## Screening crystals that contain zinc by mean nearest-neighbour distance

I look for a mean nearest-neighbour distance of 2.211 Å, within 0.010 Å, among 8 crystals that contain zinc. The calculations are done with MACE-MPA-0 in MACE 0.3.16, one crystal at a time.

The table below lists the mean atomic mass of each candidate, which is already known.

```
candidate,mean atomic mass (u)
ZnBeTeSe (P1),70
Ca2ZnCl2O2 (I4/mmm),35
Mg5Zn3S8 (R3m),36
Zn2CdO3 (P3m1),49
ZnCd3O4 (P-6m2),58
LiZnF3 (Cmcm),26
ZnCdSnO4 (Pmma),51
MgTi2ZnO6 (Cm),28
```

I rely on a pattern seen earlier for crystals that contain zinc: those with a higher mean atomic mass mostly show a larger mean nearest-neighbour distance.

The first candidate is MgTi2ZnO6. It gives 1.872 Å. That is too low, so I turn to a crystal with a higher mean atomic mass: Zn2CdO3, at 49 u. It gives 2.044 Å. A linear estimate from the last two runs gives a mean atomic mass of about 69 u. The closest candidate still available is ZnBeTeSe, at 70 u, and it comes out at 2.392 Å. A straight line through the last two results puts the target at a mean atomic mass of about 59 u. Of the crystals left, ZnCd3O4 comes nearest, at 58 u, and it gives 2.205 Å. The result lies within the tolerance of the target, which makes this the crystal I wanted.